Among 11 crystals of the CdI2 type, a crystal with a lattice parameter a of 3.78 Å ± 0.05 Å is sought. Candidates are calculated one by one with r2SCAN+rVV10 in VASP 6.6.1.

Each candidate is listed with its mean atomic mass, which is already known.

| candidate | mean atomic mass (u) |
|---|---|
| FeBr2 | 72 |
| PbI2 | 154 |
| FeCl2 | 42 |
| FeI2 | 103 |
| WMo2 | 125 |
| VS2 | 38 |
| CuRu2 | 89 |
| HfS2 | 81 |
| ZrSe2 | 83 |
| PdSe2 | 88 |
| NiTe2 | 105 |

Among crystals of the CdI2 type, a higher mean atomic mass mostly goes with a larger lattice parameter a, according to earlier results. The choice of the next candidate follows this trend.

1. First, WMo2 is calculated, giving 4.46 Å.
2. Since the result exceeds the target, the search turns to ZrSe2, whose mean atomic mass is lower, at 83 u. Its result is 3.79 Å.

This is within the tolerance of the target, so this crystal is the one sought.